A search is made among 9 crystals of space group Pm-3m for an effective electron mass of 0.363 mₑ, within 0.010 mₑ. One candidate at a time is calculated, with PBEsol in SIESTA 5.4.2. Known band gap of the candidates, from previous calculations:

| candidate | band gap (eV) |
|---|---|
| CsK3F4 | 5.096 |
| Na3LiH4 | 3.398 |
| Sr4SeS3 | 2.364 |
| Li4ClF3 | 7.393 |
| Ba4TeSe3 | 2.076 |
| Li4Cl3F | 5.793 |
| Li8TeS3 | 2.406 |
| K3AgBr4 | 1.482 |
| Rb4I3F | 3.457 |

Earlier results for crystals of space group Pm-3m show that those with a larger band gap mostly have a larger effective electron mass. This was used to guide the choice.

The first candidate is K3AgBr4, with an effective electron mass of 0.294 mₑ. Below target, so the next candidate has a larger band gap: Li8TeS3 at 2.406 eV, giving 0.362 mₑ. The target of 0.363 mₑ is met by this crystal. The search is complete after two runs.